For MgTe (wurtzite), the biaxial strain in the (10-10) plane is varied until the band gap comes to 1.87 eV within 0.03 eV. Runs use VASP 6.6.1 with PBEsol. Only the settings 0, +1.5, +3 and +4.5 % are available for runs.

A first run at 0 % yields 2.39 eV.
The first run used an end of the available range and gave a value above the target. Only settings on one side remain, so +3 % is run next. It gives 2.06 eV.
The linear estimate from the last two runs is about +4.7 %. The next run uses the nearest available setting, +4.5 %, and gives 1.87 eV.
The result lies within the tolerance of the target, and the search stops after three runs.